## Locating the strain along [0001] under uniaxial stress at which SiC (P3m1) reaches the wanted band gap

We look for the strain along [0001] under uniaxial stress that gives SiC (P3m1) a band gap of 2.199 eV, to within 0.009 eV, using GFN1-xTB in tblite. We take structures that were relaxed beforehand with PBEsol, not with the method of these calculations. We can run the calculations only at 0, +1.5, +3 and +4.5 %.

The run at 0 % gives 2.308 eV. At the extreme setting tried first, the value is too high, so only one direction is open. The next run takes +3 % and returns 2.222 eV. Drawing a straight line through the last two points puts the target near +3.8 %. At +4.5 %, the nearest option, we obtain 2.177 eV. Neither +3 % nor +4.5 % gives a result within the tolerance of the target value, although 2.199 eV lies between them and the two settings are neighbours. +4.5 % is closer, at 2.177 eV. Drawing a straight line between the two results, the target falls at about +3.8 %.